The search covers 11 crystals that contain molybdenum and looks for a formation energy of −0.276 eV/atom within 0.040 eV/atom. Each candidate is calculated in turn with rev-vdW-DF2 in VASP.

Earlier calculations give the mean nearest-neighbour distance of each candidate:

| candidate | mean nearest-neighbour distance (Å) |
|---|---|
| TaWMo2S8 (Imm2) | 2.4212 |
| MoSnTe3S (P3m1) | 2.7953 |
| VMoSe2S2 (P-6m2) | 2.4493 |
| PtMoS4 (P-3m1) | 2.4144 |
| TiMoTeSe3 (P2_1/m) | 2.5831 |
| TiMoSe2S2 (P-6m2) | 2.4884 |
| NbW2MoTe8 (Pmm2) | 2.7413 |
| MoBiF (P-6m2) | 2.5901 |
| WMoTe3Se (Imm2) | 2.6698 |
| ReMoO6 (Amm2) | 1.8112 |
| PtMoTe4 (P-6m2) | 2.7342 |

Within crystals that contain molybdenum, candidates with a larger mean nearest-neighbour distance have mostly shown a higher formation energy in earlier results, which directs the selection.

1. The first candidate is MoSnTe3S, with a formation energy of −0.174 eV/atom.
2. The result lies above the target, so the search moves to a smaller mean nearest-neighbour distance. NbW2MoTe8, at 2.7413 Å, gives −0.197 eV/atom.
3. Next, with a smaller mean nearest-neighbour distance: WMoTe3Se (2.6698 Å), giving −0.248 eV/atom.

The search stops here, since this crystal matches −0.276 eV/atom.